## Finding a crystal with a chosen transverse speed of sound among crystals that contain beryllium

Among 12 crystals that contain beryllium, we search for one with a transverse speed of sound of 4.7 km/s within 0.1 km/s, calculating each candidate separately with MACE-MPA-0 in MACE. The mean nearest-neighbour distance of each candidate is known from earlier calculations and is listed in the table below.

```
candidate	structure	mean nearest-neighbour distance (Å)
TaVBe2C2	P-6m2	1.95
Be4InAu3	R3	2.43
Zn5BeO6	P31m	1.86
BeCo	CsCl type	2.24
Be4TeS7	F-43m	2.13
Zn2BeHgTe4	Pm	2.60
MgBeO2	Cm	1.75
BeNi	CsCl type	2.27
Be3CdO4	I-42m	1.75
Be4CdAu3	R3	2.46
VBeAg2Se4	I-4	2.38
MgBe2As2	P-3m1	2.41
```

For crystals that contain beryllium, earlier results show that a larger mean nearest-neighbour distance mostly goes with a lower transverse speed of sound, and the choice of candidates followed this trend.

For the first candidate, VBeAg2Se4, the result is 1.7 km/s. Too low, so a crystal with a smaller mean nearest-neighbour distance is tried: MgBeO2, at 1.75 Å, which gives 4.7 km/s. This crystal meets the target within the tolerance, which ended the search after two runs.